Finding the biaxial strain in the (001) plane at which CoNiB2 (Amm2) has the desired volume per atom

The aim is to find the biaxial strain in the (001) plane at which the volume per atom of CoNiB2 (Amm2) comes to 7.827 Å³, within 0.030 Å³. Calculations with PBEsol in Quantum ESPRESSO 7.5 are used for this. Runs can be carried out at the following settings only: -3, -1.5, 0, +1.5 and +3 %.

Starting at 0 %, the result is 7.700 Å³. The value obtained is too low. Physically, stretching a crystal usually gives it more volume. The search accordingly proceeds to +3 %, with a result of 7.995 Å³. By a linear estimate from the last two runs, the target lies near +1.3 %. The closest available setting, +1.5 %, gives 7.843 Å³. This value meets the tolerance, and no further runs are needed.